Out of 10 sheets that contain selenium, we want one whose minimum direct gap comes to 2.13 eV, with a tolerance of 0.06 eV. The minimum direct gap is computed with r2SCAN+D3(BJ) in VASP 6.6.1, one candidate after another. Here are the mean nearest-neighbour distances of the candidates, all from earlier calculations.

```
candidate	form	mean nearest-neighbour distance (Å)
BiSbTeSe2	turned 180°, Se over Se	2.90
Hf2TeSe2S	2 layers	2.63
Pt4Se7S	single layer	2.47
Ga2In4TeSe5	single layer	2.58
InSbSe3	single layer	2.76
Pt2SnSe4S2	single layer	2.47
Sn2SeS3	3 layers	2.59
Sb4Te2Se3S	2 layers	2.84
Ga4SeS3	3 layers	2.35
GaInSe2	turned 180°, Se over Se	2.55
```

For sheets that contain selenium, earlier results suggest that the mean nearest-neighbour distance and the minimum direct gap move in opposite directions: a larger mean nearest-neighbour distance mostly means a smaller minimum direct gap. The choice of candidate follows this rule.

Our first candidate, BiSbTeSe2, gives a minimum direct gap of 1.17 eV. Since the result is too low, the next candidate should have a smaller mean nearest-neighbour distance. We take Sn2SeS3 (2.59 Å) and get 1.30 eV. To bring the result up, we choose Pt4Se7S, whose mean nearest-neighbour distance of 2.47 Å is smaller. Its result is 1.71 eV. Fitting a straight line to the last two results gives a mean nearest-neighbour distance of about 2.35 Å. The best match left is Ga4SeS3 (2.35 Å), which comes out at 2.12 eV. This is the crystal we were looking for, so the search stops here.